The band gap of crystals of four elements: finding a suitable crystal

Our task is to find, among 14 crystals of four elements, a crystal whose band gap equals 1.69 eV within 0.10 eV. Calculations with SCAN in GPAW 26.7.0 are carried out for one candidate at a time. The crystal structures used here had previously been relaxed with r2SCAN.

Each candidate's mean atomic mass is known already, and the table below lists it.

| candidate | mean atomic mass (u) |
|---|---|
| YScInN3 (Imm2) | 48 |
| La2LuTaO7 (Cmmm) | 68 |
| K2NaRhF6 (Fm-3m) | 32 |
| Rb2NaRhF6 (Fm-3m) | 41 |
| ZnPbTeS (P4/mmm) | 108 |
| YSc3Al2N6 (Cm) | 30 |
| Ba2CoMoO6 (Fm-3m) | 53 |
| Ge3Sn2Te3S2 (Cm) | 90 |
| TiMoSiC (R3m) | 46 |
| CoPd3Pt4Si8 (Pm) | 86 |
| ScInAg2S4 (P2/m) | 63 |
| Zn2BeTeSe2 (P3m1) | 71 |
| Mg2ScCuS4 (I-42m) | 36 |
| Y2AlInO6 (R3) | 42 |

The choice is guided by a tendency seen in earlier results for crystals of four elements: a higher mean atomic mass mostly goes with a smaller band gap.

1. The first candidate is YSc3Al2N6. Its band gap comes out as 2.73 eV.
2. Since the value is too high, the next candidate should have a higher mean atomic mass. We choose YScInN3 (48 u), which gives 1.63 eV.

The result matches the target of 1.69 eV within the tolerance, so this is the crystal we were looking for.